The biaxial strain in the (0001) plane required for a prescribed in-plane stress in GeBi2I2 (R-3m)

The aim is to find the biaxial strain in the (0001) plane at which the in-plane stress of GeBi2I2 (R-3m) equals 1.501 GPa to within 0.200 GPa. I use PBE+D3(BJ) calculations carried out with CP2K. I could only run calculations at -2.4, -1.2, +1.2 and +2.4 %, so the answer is restricted to these settings.

My first run, at +1.2 %, gives 0.783 GPa. At this point my result was too low. It is known that more stretching needs more tensile stress, so the next setting I chose was +2.4 %, and it yielded 1.490 GPa. This is close enough to 1.501 GPa to meet the tolerance, and I stopped there.